Thickness of a film with (010) faces needed for a given band gap in Bi2O3 (P2_1/c)

Target: a band gap of 1.820 eV ± 0.010 eV for Bi2O3 (P2_1/c). Setting varied: thickness of a film with (010) faces. Method: PBEsol, run in SIESTA. Only the settings 4, 8.1, 12.1 and 16.2 Å are available for runs.

Starting at 4 Å, the result is 2.970 eV.
With the first run at the edge of the range already too high, the remaining candidates all lie on one side. The next is 8.1 Å, with 2.107 eV.
The step helped but did not reach the target. A run further on, at 12.1 Å, yields 1.857 eV.
The last step went the right way but not far enough. The next run, at 16.2 Å, gives 1.823 eV.
The target 1.820 eV is met within the tolerance, and the search ends.